**Finding the uniaxial strain along z that gives CsPbCl3 (cubic perovskite) a set energy above the undeformed crystal**

We want the uniaxial strain along z at which the energy above the undeformed crystal of CsPbCl3 (cubic perovskite) reaches 6.7 meV/atom, within 0.3 meV/atom. PBEsol calculations in the unnamed plane-wave code answer this. Only a fixed set of settings is available: -3, -2.4, -1.8, -1.2 and -0.6 %.

At -0.6 % the calculation gives 0.2 meV/atom. Our current result is too low. Because the energy rises as the crystal is deformed further, we choose -1.2 % next. That run gives 1.0 meV/atom. We are closer but not there. So we continue to -1.8 % and get 2.3 meV/atom. The last step goes the right way but not far enough. We move on to -2.4 %. It gives 4.1 meV/atom. The direction is right, the step too short. At -3 % the result is 6.6 meV/atom. We are within the tolerance now, and the search stops after five runs.

For reference, the table collects all runs in order.

```
strain (%)  energy above the undeformed crystal (meV/atom)
-0.6                                                   0.2
-1.2                                                   1.0
-1.8                                                   2.3
-2.4                                                   4.1
-3                                                     6.6
```